### Searching crystals that contain titanium for a target longitudinal speed of sound

We are looking among 9 crystals that contain titanium for one with a longitudinal speed of sound of 8.45 km/s, give or take 0.06 km/s. Candidates are calculated one by one with rigid-ion Morse in LAMMPS 22 Jul 2025. Each candidate's mean atomic mass is known beforehand and is listed here.

```
candidate    structure  mean atomic mass (u)
MgTiO3             R-3                    24
BaSrTi2O6       P4/mmm                    42
Sr2TiSnO6        Fm-3m                    44
SrCaTi2O6       P4/mmm                    32
ZrTiCoNiO6          R3                    35
Mg2TiGeO6           R3                    27
Mg2Ti3SnO10         Cm                    29
Ti2GeSnO8           P3                    35
ZrTiGe4O12          C2                    35
```

The choice is guided by earlier results for crystals that contain titanium, where a higher mean atomic mass usually came with a lower longitudinal speed of sound. We start with Ti2GeSnO8. Its longitudinal speed of sound is 5.48 km/s. Below target, so on to MgTiO3, where the mean atomic mass is lower (24 u). It gives 8.45 km/s. The search is done, since this crystal is the match. Total: two runs.